For TiNi2RuSi8 (P2/m) we are looking for the pressure that gives a lattice parameter a of 6.26 Å, with a tolerance of 0.01 Å. The calculations use r2SCAN in VASP. The settings we can run are 0, 2, 4 and 6 GPa, and those are the only ones available to us.

Starting at 4 GPa, we get 6.20 Å.

Here the physics tells us where to go: pressure usually shortens the lattice parameters. Our value is too low, so we step to 2 GPa and get 6.23 Å.

Putting a straight line through the last two results puts the target at roughly 0.0 GPa. The closest setting is 0 GPa, and there we get 6.26 Å.

This is close enough to 6.26 Å, and we can stop after three runs.